### Searching crystals of three elements for a target volume per atom

Goal: among 11 crystals of three elements, one with a volume per atom of 14.16 Å³, within 0.70 Å³. The volume per atom is calculated per candidate with AM05 in SIESTA.

Below, the candidates are listed with their known mean atomic mass.

```
candidate  structure  mean atomic mass (u)
LiTaO3          Cmcm                  47.2
MnCdS2            Cm                  57.9
ZnCd3Te4        Amm2                 114.1
AlCuAg2        I-4m2                  76.6
PbSb2O6        P-31m                  60.7
Cs2PtBr6       Fm-3m                 104.5
NbSiAs        P4/nmm                  65.3
Hg3Te2Se       P-3m1                 156.0
NaBiO2          C2/c                  66.0
InAuPd2       P4/mmm                 131.2
CsK2Bi       Heusler                 105.0
```

Earlier results for crystals of three elements show that those with a higher mean atomic mass mostly have a larger volume per atom. This guides the choice of the next candidate.

The first candidate is PbSb2O6. Its volume per atom comes out as 15.18 Å³. The value is too high. MnCdS2, with a lower mean atomic mass of 57.9 u, comes next and gives 22.60 Å³. With MnCdS2 the result got worse, contrary to the rule of thumb. This shows that the mean atomic mass is only a rough guide. We continue. Since the value is above the target, the next choice is LiTaO3, whose mean atomic mass is lower at 47.2 u. The result is 14.24 Å³. This crystal is the one that was looked for, and the search ends.